The question is which of 11 crystals of space group Pmm2 that contain phosphorus has a volume per atom of 26.607 Å³, within 0.300 Å³. The volume per atom is calculated with PBEsol in VASP 6.6.1, one candidate after the other. For all candidates, the mean atomic mass is known in advance:

```
candidate,mean atomic mass (u)
Zn3AsP,60.4
AlGaBiP,84.2
ScAlAsP,44.5
AlGaIn2P4,56.3
LuGaAsP,87.6
In2AsP,83.9
AlGa3Sb2P2,67.7
MgCuPI,61.4
GaInBiP,106.1
Co2Ni2AsP3,50.4
Cd3BiP,115.4
```

Earlier results for crystals of space group Pmm2 that contain phosphorus show that those with a higher mean atomic mass mostly have a larger volume per atom. This guides the choice.

Candidate 1 is AlGaIn2P4, with a result of 22.693 Å³.

This falls short. The next candidate, In2AsP, has a higher mean atomic mass of 83.9 u. Its result is 26.777 Å³.

This crystal is the match. The search took two runs.